Which of 11 crystals of space group P6_3/mmc that contain oxygen has a volume per atom of 9.24 Å³, within 0.20 Å³? We calculate the volume per atom for one candidate at a time, using PBEsol in VASP. We start from what is known. The following table lists the mean atomic mass of each candidate.

\begin{tabular}{lr}
\hline
candidate & mean atomic mass (u) \\
\hline
NaNbO2 & 37 \\
AlAgO2 & 42 \\
SnO2 & 50 \\
LiNbO2 & 33 \\
Zn2Al2O5 & 29 \\
ScAgO2 & 46 \\
TiAlO3 & 25 \\
Ga2Cu4O7 & 39 \\
KNbO2 & 41 \\
KGaO2 & 35 \\
NaCoO2 & 28 \\
\hline
\end{tabular}

Among crystals of space group P6_3/mmc that contain oxygen, a higher mean atomic mass has mostly gone with a larger volume per atom in earlier results. This helps us decide which candidate to try.

1. The first candidate is ScAgO2, which gives 13.58 Å³.
2. That is too high, so next we pick a crystal with a lower mean atomic mass: Ga2Cu4O7, at 39 u. It gives 10.87 Å³.
3. Drawing a straight line through the last two results, we expect the target near a mean atomic mass of 35 u. The closest remaining candidate is KGaO2 at 35 u, and it gives 13.79 Å³.
4. The result for KGaO2 moved away from the target, against the rule of thumb. So the mean atomic mass is not all that matters. The search goes on. We are above the target, so the next crystal should have a lower mean atomic mass. Zn2Al2O5 fits, with 29 u, and gives 10.23 Å³.
5. A linear estimate from the last two results points to a mean atomic mass of about 27 u. Among the remaining crystals, NaCoO2 is closest at 28 u, and it yields 9.32 Å³.

That value is near enough to the target, and we stop here with this crystal.